To find out which biaxial strain in its plane brought the ionisation energy of SnSe (single layer) to 4.833 eV (within 0.030 eV), I did a series of calculations in Quantum ESPRESSO with PBEsol. Only the settings 0, +1.5, +3 and +4.5 % were available for runs, so I could not check anything in between.

The first run, at 0 %, gave 4.191 eV. The result from the first run, made at an end setting, was too low. Because no setting existed past that end, the search could only continue in one direction, and +3 % gave 4.610 eV.

From a linear estimate based on the last two runs, the target lay at about +4.6 %. I used +4.5 %, the nearest setting available, and got 4.812 eV. The result was within the tolerance, which ended the search after three runs.